The biaxial strain in the (0001) plane at which the mean nearest-neighbour distance of LuYO3 (P3m1) reaches 2.272 Å, within 0.001 Å, was sought by calculations at the CHGNet 0.3.0 level with the chgnet package. Runs are available at -3, -1.5, 0, +1.5 and +3 % only.

At −3 %, a value of 2.215 Å was obtained in the first run. A value that is too low has been obtained up to this point. Since stretching a crystal usually moves its atoms apart, the setting 0 % is selected next, and the result is 2.252 Å. The last two results, joined by a straight line, place the target at about +1.6 %. At +1.5 %, the nearest setting available, 2.269 Å was obtained. As the last step fell short in the correct direction, the next run was performed at +3 %. It gave 2.276 Å. No setting reaches the target within the tolerance. The target of 2.272 Å lies between the results for the neighbouring settings +1.5 % and +3 %, but neither result is close enough. The closest is obtained with +1.5 %, at 2.269 Å. A straight line between the two results reaches the target at about +2.1 %.